# Tuning the lattice parameter a of LaTi2SbO6 (Cm) by pressure

At which pressure does the lattice parameter a of LaTi2SbO6 (Cm) come to 5.6880 Å, to within 0.0080 Å? This question is addressed through PBEsol calculations carried out in VASP. Only the settings 0, 4, 8 and 16 GPa are open to calculation in the present work.

The initial run was made at 16 GPa and produced 5.5956 Å.

Because pressure usually shortens the lattice parameters, a value that is too low indicates which side of the range to pursue. The run at 4 GPa was chosen on that basis and yields 5.6639 Å.

A straight line through the last two runs reaches the target at about -0.2 GPa. The nearest available setting is 0 GPa, which gave 5.7028 Å.

No setting was found. The settings 0 GPa and 4 GPa are neighbours, and their results enclose the target of 5.6880 Å, but each lies outside the tolerance. The result of 0 GPa, 5.7028 Å, is the closer one. By linear interpolation, the target corresponds to approximately 1.5 GPa.